Finding the pressure that gives BaNa4N2 (I4_1/amd) the wanted lattice parameter c

Using PET-OMat-S+D3(BJ) in UPET, we look for the pressure at which BaNa4N2 (I4_1/amd) has a lattice parameter c of 28.378 Å, give or take 0.080 Å. The settings we can compute are limited to 0, 2, 4 and 6 GPa.

To begin with, we calculate at 0 GPa and get 29.521 Å. With the value too high at this point, the physics helps: pressure usually shortens the lattice parameters. Following that, the next setting is 2 GPa, which gave 28.889 Å. Drawing a straight line through the last two results puts the target at about 3.6 GPa. We run at 4 GPa, the closest setting available, and get 28.380 Å. This is close enough to the target of 28.378 Å, and the search ends after three runs.

The table below lists every run from this section in the order it was carried out.

| pressure (GPa) | c (Å) |
|---|---|
| 0 | 29.521 |
| 2 | 28.889 |
| 4 | 28.380 |